Setting the density of states near the Fermi level of In3Ni2 (P-3m1) by varying the thickness of a film with (0001) faces

We search for the thickness of a film with (0001) faces at which the density of states near the Fermi level of In3Ni2 (P-3m1) equals 0.52 states/eV per atom within 0.02 states/eV per atom, using PBE in the unnamed plane-wave code. Runs can only be done at 5.4, 10.7, 16.1 and 21.5 Å. Nothing in between is available.

A first run at 21.5 Å gives a value of 0.37 states/eV per atom. Run 1 was at an end of the available range. The value was too low. The search continues on the one remaining side. Setting 16.1 Å gives 0.41 states/eV per atom. Right direction, but too short a step. The run at 5.4 Å, further on, yields 0.71 states/eV per atom. The runs at 5.4 Å and 16.1 Å fall on either side of the target. A run at 10.7 Å, between the two, yields 0.52 states/eV per atom. This lies within the tolerance, and the search ends.

For reference, the runs are collected here in the order in which they were carried out.

```json
[
  {"thickness (Å)": 21.5, "DOS within 0.2 eV of the Fermi level (states/eV per atom)": 0.37},
  {"thickness (Å)": 16.1, "DOS within 0.2 eV of the Fermi level (states/eV per atom)": 0.41},
  {"thickness (Å)": 5.4, "DOS within 0.2 eV of the Fermi level (states/eV per atom)": 0.71},
  {"thickness (Å)": 10.7, "DOS within 0.2 eV of the Fermi level (states/eV per atom)": 0.52}
]
```